A search over crystals of three elements for a given effective electron mass

The task is to find, among 8 crystals of three elements, a crystal with an effective electron mass of 0.6 mₑ, within 0.1 mₑ. Candidates are calculated one after another with PBEsol in the unnamed code. The table below lists the minimum direct gap of every candidate, taken from earlier calculations.

| candidate | minimum direct gap (eV) |
|---|---|
| MgZn2Te3 (Imm2) | 1.516 |
| Ag3PS4 (Pmn2_1) | 0.980 |
| GaIn5P6 (P31m) | 0.723 |
| SiGe5N8 (I-4) | 2.261 |
| B4PN3 (P-43m) | 1.516 |
| MgHgTe2 (I-42d) | 0.780 |
| Ba3MoO6 (C2/m) | 2.444 |
| VAg3O4 (C2/c) | 1.111 |

Among crystals of three elements, a larger minimum direct gap has mostly been found together with a larger effective electron mass in earlier results. The search makes use of this.

1. For Ag3PS4, taken first, the result is 0.2 mₑ.
2. This is too low, so a crystal with a larger minimum direct gap is chosen next: Ba3MoO6, with a minimum direct gap of 2.444 eV. It gives 0.8 mₑ.
3. A linear estimate from the last two results suggests a minimum direct gap of about 1.956 eV. The closest remaining candidate is SiGe5N8, at 2.261 eV, which yields 0.3 mₑ.

The rule guiding the search and the values computed so far both point to a minimum direct gap from 2.261 eV to 2.444 eV. Every candidate not yet tried lies outside this interval. The search therefore ends after three runs, with Ba3MoO6 closest at 0.8 mₑ.